Search over biaxial strain in the (11-20) plane for AgBiTeSe (R3m). Goal: volume per atom 32.80 Å³ ± 0.05 Å³. Each run uses CHGNet 0.3.0 in the chgnet package. Runs are available only at -2.4, -1.2, 0, +1.2 and +2.4 %.

At 0 % the result is 32.32 Å³.

The value is too low. Since stretching a crystal usually gives it more volume, the next setting is +2.4 %, which gives 32.79 Å³. The target was 32.80 Å³. This result is within tolerance, and the search stops here.